For GeSeS (Pc), which share of Ge replaced by Si gives a volume per atom of 22.23 Å³, to within 0.05 Å³? Calculations with PET-OMAD-S+D3(BJ), run in UPET, will tell us. The runs are restricted to 0, 25, 50, 75 and 100 %, and no other settings can be used.

Starting at 100 %, we obtain 21.90 Å³. At the extreme setting the value is too low. With no setting further out to try, the search has to continue on the opposite side, and 75 % is the next candidate. Its result is 22.10 Å³. A linear estimate from the last two runs puts the target at about 59 %. The nearest setting we can use is 50 %, giving 22.37 Å³. Between 50 % and 75 % the result passes through 22.23 Å³, but neither setting gives a value within the tolerance. The nearer one is 75 %, with 22.10 Å³. On a straight line between the two results, the target would sit at approximately 63 %.